For PtSn2 (fluorite), the strain along [111] under uniaxial stress is sought that gives a density of 10.161 g/cm³, with a tolerance of 0.006 g/cm³. All runs use MACE-MPA-0 in MACE. The protocol allows calculations at -3, -1.5, 0, +1.5 and +3 % and at no intermediate or further settings.

At 0 % the first result is 10.177 g/cm³. The current result is too high. It is known that stretching a crystal usually lowers its density, so the search moves to +3 %, where the value is 10.116 g/cm³.

The target therefore lies between the results at 0 % and +3 %, so the next run is at +1.5 %, between the two. It gives 10.147 g/cm³. No setting meets the tolerance. The target of 10.161 g/cm³ lies between the results for the neighbouring settings 0 % and +1.5 %, but neither result is close enough. The nearer is +1.5 %, with 10.147 g/cm³. A straight line between the two results reaches the target at about +0.8 %.

The runs described above are listed below in the order in which they were carried out.

```
strain (%)  density (g/cm³)
0                    10.177
3                    10.116
1.5                  10.147
```